For SnSiO4 (P2), the aim is a transverse strain of 0.11 %, within 0.03 %. The strain along [010] under uniaxial stress is varied, and each setting is calculated with rigid-ion Morse in LAMMPS. Runs can be carried out at -2, -1, +1 and +2 %, and at no other setting.

The search begins at +1 %, which yields -0.18 %.

Because a crystal that is stretched in one direction usually shrinks across it, the search can respond to a value that is too low in a definite way. It continues with -2 %. That run gives 0.25 %.

Fitting a straight line through the last two runs suggests about -1.0 %. At -1 %, the nearest available setting, the value is 0.13 %.

The target of 0.11 % is thus met within the tolerance. The search ends after three runs.

The table below lists all runs described above. They appear in the order in which they were made.

| strain (%) | transverse strain (%) |
|---|---|
| 1 | -0.18 |
| -2 | 0.25 |
| -1 | 0.13 |